The question here is which pressure sets the lattice parameter a of HfTaGeO6 (Imm2) to 3.532 Å, within 0.003 Å, and we answer it with PET-OMat-S calculations in UPET. The available settings are 0, 5, 10 and 15 GPa, and no others.

The first run, at 0 GPa, gives 3.552 Å. The current result is too high. It is known that pressure usually shortens the lattice parameters. The search accordingly steps to 5 GPa, where the value becomes 3.531 Å. This lies within the tolerance of the target, so the search ends.